### Matching a target maximum zone-centre phonon frequency without LO shift within a set of crystals of space group P-3m1 that contain tin

Sequential PET-OMat-S calculations in UPET are used to identify, among 13 crystals of space group P-3m1 that contain tin, a crystal with a maximum zone-centre phonon frequency without LO shift of 218.89 cm⁻¹ within 3.00 cm⁻¹. The following table lists the known mean atomic mass of each candidate.

```
candidate   mean atomic mass (u)
TlIr2Sn2                  165.25
CuAuPd2Sn2                118.46
In2Cu9Sn                   76.69
Ni2HgSn                   109.17
CuPdSn2                   101.85
AuPd5Sn6                  120.11
PdPt2Sn6                  134.32
CoAuSn2                   123.33
Cd2SnS3                    73.28
Cu2AuSn3                  113.37
SrSn2P2                    77.40
MnCo2RuSn2                 85.22
Sn2PbS3                    90.13
```

Previous results for crystals of space group P-3m1 that contain tin establish a tendency for the maximum zone-centre phonon frequency without LO shift to be lower where the mean atomic mass is higher. The search makes use of this.

The first calculation, for PdPt2Sn6, yields 138.64 cm⁻¹. The value falls short of the target. Cd2SnS3, whose mean atomic mass is lower at 73.28 u, is calculated next. It gives 236.37 cm⁻¹. The last two points, taken as linear, give a mean atomic mass of about 84.20 u for the target. The nearest remaining candidate, MnCo2RuSn2 with 85.22 u, gives 220.96 cm⁻¹. This is the crystal that was sought, and the search ends.